The aim was to find, among 12 crystals of space group R3m that contain boron, one whose maximum zone-centre phonon frequency without LO shift is 483 cm⁻¹ to within 30 cm⁻¹. I used PET-MAD-S 1.6 in UPET and calculated one candidate at a time. The table below lists the mean nearest-neighbour distance of each candidate, taken from earlier calculations.

```
candidate	mean nearest-neighbour distance (Å)
InBN2	1.7036
AlInB2P4	2.1185
Al2In2BN5	1.8325
YSc3BN5	2.1885
InBSbP	2.1881
AlBN2	1.6425
InBSb2	2.4264
AlInB2As4	2.2201
GaB4As2N3	1.6828
InBP2	2.1268
AlInB2N4	1.6808
TaGe2B	2.3630
```

I relied on a trend seen in earlier results for crystals of space group R3m that contain boron: where the mean nearest-neighbour distance is larger, the maximum zone-centre phonon frequency without LO shift mostly falls. My first calculation was for YSc3BN5. The result is 664 cm⁻¹. That is too high, so I turned next to a crystal with a larger mean nearest-neighbour distance: TaGe2B, whose mean nearest-neighbour distance is 2.3630 Å. It gives 500 cm⁻¹. I therefore take this crystal as the answer to the search, after two runs in total.